For CdS (zinc blende), we vary the pressure until the minimum direct gap matches 1.27 eV to within 0.01 eV, calculated with LDA in SIESTA 5.4.2. No setting other than 0, 1, 2 and 4 GPa can be sampled.

A first calculation at 0 GPa returns 1.15 eV. The opening run at the edge of the range produced a value that is too low. With one side excluded, the search continues at 1 GPa, which yields 1.19 eV. The result moved toward the target without reaching it. A run further on, at 2 GPa, returns 1.23 eV. Right direction, insufficient step: we continue to 4 GPa and obtain 1.30 eV. No available setting meets the tolerance. The target 1.27 eV falls between the results for 2 GPa and 4 GPa, of which 4 GPa comes closest at 1.30 eV, and a straight line between them reaches the target near 3.1 GPa.